Among 10 elemental crystals, a heat capacity at 300 K of 24.23 J/(K·mol of atoms), within 0.10 J/(K·mol of atoms), is sought. Each candidate is calculated in turn with PET-OMAD-S in UPET. The mean nearest-neighbour distance of each candidate, known from earlier calculations, is listed below.

```
candidate  structure  mean nearest-neighbour distance (Å)
Na               hcp                               3.7167
Nb             Fd-3m                               2.8393
Ag               fcc                               2.8635
Sr               bcc                               4.0480
Si              Cmcm                               2.3397
Lu               hcp                               3.3526
Ru               hcp                               2.6301
Y                fcc                               3.5179
Cu               fcc                               2.5202
Ti               hcp                               2.8393
```

Within elemental crystals, earlier results show mean nearest-neighbour distance and heat capacity at 300 K mostly rising together, a larger mean nearest-neighbour distance with a higher heat capacity at 300 K. This guides the search. For Si, the first candidate, the heat capacity at 300 K is 20.18 J/(K·mol of atoms). The value lies below the target, so Y is chosen for its larger mean nearest-neighbour distance, 3.5179 Å. It yields 24.72 J/(K·mol of atoms). Following a linear estimate, the target should lie at a mean nearest-neighbour distance of about 3.3907 Å. No remaining crystal is closer to this than Lu, at 3.3526 Å. Its result is 24.80 J/(K·mol of atoms). The result for Lu moved away from the target, against the rule of thumb, so mean nearest-neighbour distance is not all that counts. As the result is too high, a candidate with a smaller mean nearest-neighbour distance is taken next. For Ag (2.8635 Å), the calculation gives 25.12 J/(K·mol of atoms). Ag gives a result further from the target, contrary to the rule of thumb. So more than mean nearest-neighbour distance matters. Since that is too high, we choose Cu, with a smaller mean nearest-neighbour distance of 2.5202 Å, and obtain 24.20 J/(K·mol of atoms). With 24.20 J/(K·mol of atoms), Cu meets the target.